Selecting one of the crystals that contain strontium by its shear modulus

One at a time, candidates from 12 crystals that contain strontium are calculated with MACE-MPA-0 in MACE 0.3.16, until one shows a shear modulus of 31.65 GPa within 3.00 GPa.

Earlier calculations give the mean nearest-neighbour distance of each candidate, as listed below.

```
candidate     structure  mean nearest-neighbour distance (Å)
Sr4SeS3           Pm-3m                                 3.06
SrTi2SnO6        P4/mmm                                 2.13
SrCaRu2O6         Fm-3m                                 2.14
BaSrCuO3           Pmmn                                 2.19
Sr2ZrOsO6        P4/mmm                                 2.20
Ba2SrZr2SnO9       Cmmm                                 2.26
SrMnSi2          I4/mmm                                 2.62
SrAlGaTe4          I222                                 2.79
Sr3HfRuO7          I4mm                                 2.16
Sr2Hf2SiCl5        Immm                                 2.69
BaSrZrSnO6     P4_2/mmc                                 2.26
SrCaSb           I4/mmm                                 3.38
```

In earlier results for crystals that contain strontium, mean nearest-neighbour distance and shear modulus have mostly moved in opposite directions, a larger mean nearest-neighbour distance going with a lower shear modulus. This helps decide which candidate to try.

The search starts with Sr2ZrOsO6, whose shear modulus comes out as 66.76 GPa. The result is above the target. The next candidate, SrAlGaTe4, has a larger mean nearest-neighbour distance of 2.79 Å and gives 15.17 GPa. On a straight line through the two latest results, the target corresponds to a mean nearest-neighbour distance near 2.60 Å. Next is SrMnSi2, the closest of those left at 2.62 Å. It gives 30.05 GPa. With this result the target is met, and the search among the crystals is complete.